### A search among crystals that contain lead for a wanted value of volume per atom

The question is which of 12 crystals that contain lead has a volume per atom of 13.78 Å³, within 0.90 Å³. The volume per atom was calculated for one candidate at a time, with PBE in CP2K 2026.2. The candidates and their known mean atomic masses are as follows.

```
candidate                  mean atomic mass (u)
CrPbO3 (cubic perovskite)                  61.4
HfRuPb2O6 (Fm-3m)                          79.0
Sn2PbSe3 (P-3m1)                          113.6
SrTiSnPbO6 (R3m)                           55.7
Cd3PbTe2Se2 (R3m)                         119.7
HgSnPb4Te6 (P-3m1)                        159.5
NbAlPb2O6 (Pmm2)                           63.0
ZrPbS (P4/nmm)                            110.2
Pb2SeS (P3m1)                             131.4
SnPbTeS (R3m)                             121.4
ZrSiGePbO8 (P2)                            43.9
GePbC2 (P3m1)                              76.0
```

For crystals that contain lead, previous results indicate that the mean atomic mass and the volume per atom tend to rise together: where the mean atomic mass is higher, the volume per atom is mostly larger as well. This informs the order of candidates.

Starting with Cd3PbTe2Se2, the result is 27.89 Å³.

Since the result is above the target, I chose a crystal with a lower mean atomic mass, namely NbAlPb2O6 (63.0 u), which gave 12.71 Å³.

The value is too low. Moving to a higher mean atomic mass, the next candidate was HfRuPb2O6, with 79.0 u, and it gave 13.36 Å³.

This crystal is therefore the one that was sought.